The task was to find which of 13 crystals of space group R3m that contain nitrogen had a transverse speed of sound of 5.32 km/s, within 0.10 km/s. The transverse speed of sound was calculated with MACE-MPA-0 in MACE for one candidate at a time. The mean atomic mass of each candidate was already known and is listed in the following table.

| candidate | mean atomic mass (u) |
|---|---|
| B5P4N | 19.20 |
| Zr2HfNb2N5 | 61.68 |
| Zr2Hf2C3N | 73.68 |
| YScIn2N4 | 52.44 |
| InBAsN | 53.64 |
| Al2PN | 24.74 |
| Ti2NbVN4 | 36.95 |
| Hf4TiCN4 | 82.99 |
| ZrMoSiN | 57.32 |
| In5P3N2 | 69.50 |
| In5P4N | 71.20 |
| YSc3AlN5 | 32.08 |
| TiMoCN | 42.46 |

Earlier results for crystals of space group R3m that contain nitrogen showed that those with a higher mean atomic mass mostly had a lower transverse speed of sound, and this was used to guide the choice of candidates.

1. The first candidate was In5P4N, with a calculated transverse speed of sound of 2.42 km/s.
2. Since the result was below the target, I moved to a lower mean atomic mass and took B5P4N (19.20 u). This gave 5.37 km/s.

This crystal was therefore the one sought, found after two runs.